PBEsol calculations in VASP locate the biaxial strain in the (0001) plane that gives LuRe6Sn6 (P6/mmm) a strain normal to the plane of -1.868 %, within 0.200 %. We can run calculations only at -2.4, -1.2, +1.2 and +2.4 %.

Starting at +1.2 %, the result is -0.903 %. The current result is too high, and a crystal that is stretched in a plane usually gets thinner across it. The search therefore tries +2.4 % next and obtains -1.908 %. This lies within the tolerance around the target of -1.868 %, so the search stops after two runs.